We look for the thickness of a film with (11-20) faces at which Zr2S (CdI2 type) has a work function of 3.267 eV, within 0.002 eV, using r2SCAN in VASP 6.6.1. The set of possible settings is limited to 3.5, 7, 10.6 and 14.1 Å.

At 7 Å, the first result is 3.311 eV. The result lies too high. A single run shows no direction, so we add one at 14.1 Å, giving 3.268 eV. This is within the tolerance, so the search ends here.